**Screening films with (110) faces for a target work function**

Using GPAW 26.7.0 with PBE, candidates from 9 films with (110) faces are calculated one by one until one has a work function of 5.81 eV within 0.07 eV.

Earlier calculations give the mean nearest-neighbour distance of each candidate:

```
candidate       crystal structure                    film  mean nearest-neighbour distance (Å)
Ta(110)                       bcc                   9.4 Å                               2.7870
BP(110)               zinc blende                   4.8 Å                               1.9306
MnGa(110)                  P4/mmm                  15.3 Å                               2.6319
Li3Hg(110)                  Fm-3m                   4.6 Å                               2.8471
SrHg(110)                       –  8 Å, Sr at the surface                               3.4282
LiAg2Ge(110)              Heusler                   6.8 Å                               2.7453
MgIn(110)                  P4/mmm                   6.9 Å                               3.1592
TiSi(110)               rock salt                   3.6 Å                               2.4633
Cs2Ni3Se4(110)               Fmmm                   8.1 Å                               2.5948
```

Among films with (110) faces, earlier results show that a larger mean nearest-neighbour distance mostly goes with a smaller work function, and the choice follows this.

1. First up: MgIn(110), with a work function of 3.85 eV.
2. That is too low, so a crystal with a smaller mean nearest-neighbour distance is next: Cs2Ni3Se4(110), whose mean nearest-neighbour distance is 2.5948 Å. It gives 3.65 eV.
3. The result for Cs2Ni3Se4(110) moved away from the target, against the rule of thumb, so mean nearest-neighbour distance is not all that counts. The search goes on. Since the result falls short of the target, BP(110) follows, with a smaller mean nearest-neighbour distance of 1.9306 Å, and yields 5.85 eV.

The search ends here, after three runs: this crystal meets the target, 5.81 eV.